## Searching crystals of space group P4/mmm that contain tellurium for a wanted density

Out of 13 crystals of space group P4/mmm that contain tellurium, which one has a density of 3.99 g/cm³ (within 0.20 g/cm³)? To find out, we calculated the density for the candidates one after the other, using PBE in VASP 6.6.1. To guide the search, the table shows the known mean atomic mass of each candidate.

```
candidate  mean atomic mass (u)
SiTe5                    111.01
TmNbTe3                  128.93
ZrIn2Te2                 115.21
Cd3HgTe4                 131.03
Pt3Te                    178.21
Na2Te2H                   60.44
HoSbTe3                  133.90
In2Te2O                  100.17
Sc2GeTe2                  83.55
NaScTe2                   80.79
Be5Te2                    42.89
Cd2TeI2                  121.24
Si2BiTe2                 104.07
```

For crystals of space group P4/mmm that contain tellurium, a higher mean atomic mass usually goes along with a higher density, based on earlier results. This helped us choose the next candidate. First we calculated ZrIn2Te2: 4.72 g/cm³. The result is too high. SiTe5, with a mean atomic mass of 111.01 u, is a candidate with a lower mean atomic mass, and it gives 5.41 g/cm³. The result for SiTe5 is further from the target than before, which the rule of thumb did not predict. The mean atomic mass is only part of the story, and the search goes on. Since the value is too high, the next candidate is Si2BiTe2, with a lower mean atomic mass of 104.07 u. Its result is 4.10 g/cm³. Since this is within the tolerance of the target, we can stop here.